Goal: a volume per atom of 11.389 Å³ (within 0.010 Å³) for Sc3GaO6 (R3), to be reached by adjusting the biaxial strain in the (0001) plane. All runs used optB88-vdW in CP2K. Settings available for the runs: -0.5, 0, +0.5 and +1 %. Nothing in between could be run.

A first calculation at 0 % gave 11.367 Å³.

The value so far was too low. Since stretching a crystal usually gives it more volume, the next run used +0.5 %, on the side this pointed to, and gave 11.429 Å³. The search ended without a match. The target, 11.389 Å³, lay between the results for 0 % and +0.5 %, two neighbouring settings, yet both missed it by more than the tolerance. 0 % came closest at 11.367 Å³. Linear interpolation put the target at roughly +0.18 %.